## A screen of oxygen vacancies by defect formation energy

Out of 13 oxygen vacancies, which one has a defect formation energy of 5.45 eV (within 0.10 eV)? To find out, we calculated the defect formation energy for the candidates one after the other, using r2SCAN in VASP. The table below lists the maximum shift of a host atom of each candidate, taken from earlier calculations.

\begin{tabular}{lrrr}
\hline
candidate & crystal structure & defect & max. shift of a host atom (Å) \\
\hline
TiO2 & I4\_1/amd & O vacancy, cell of 29 atoms & 0.1 \\
BaPbO3 & Imma & O vacancy (4-fold site), cell of 29 atoms & 0.4 \\
LaYP2O8 & I-4m2 & O vacancy (site 1 of 2), cell of 35 atoms & 0.1 \\
Si3SnO8 & Immm & O vacancy (site 2 of 3), cell of 35 atoms & 0.8 \\
Ta3NbO10 & P1 & O vacancy (site 1 of 10), cell of 27 atoms & 0.2 \\
LuScTa2O8 & P2 & O vacancy (next to 1 Lu, 1 Sc and 1 Ta), cell of 23 atoms & 0.1 \\
ZrTi2Pb3O9 & Pmm2 & O vacancy (site 5 of 6), cell of 29 atoms & 0.1 \\
Si2GeSnO8 & C2 & O vacancy (site 2 of 4), cell of 23 atoms & 0.5 \\
MnWO4 & P2/c & O vacancy (next to 1 Mn and 2 W), cell of 23 atoms & 0.1 \\
MgTiAl2O6 & P-3m1 & O vacancy (next to 1 Al), cell of 39 atoms & 0.1 \\
SiCO4 & P2\_1 & O vacancy (site 2 of 4), cell of 23 atoms & 0.5 \\
GaInCu2O4 & P-3m1 & O vacancy (next to 1 Cu and 3 Ga), cell of 31 atoms & 0.4 \\
Li3ClO & Pm-3m & O vacancy, cell of 39 atoms & 0.1 \\
\hline
\end{tabular}

To pick candidates, we used a trend from earlier results for oxygen vacancies. There, a larger maximum shift of a host atom mostly comes with a lower defect formation energy. For the O vacancy in GaInCu2O4, our first candidate, we get a defect formation energy of 4.86 eV. This is too low, so next we tried a crystal with a smaller maximum shift of a host atom: the O vacancy in TiO2, whose maximum shift of a host atom is 0.1 Å. It gives 5.49 eV. This matches 5.45 eV within the tolerance, so the search is over.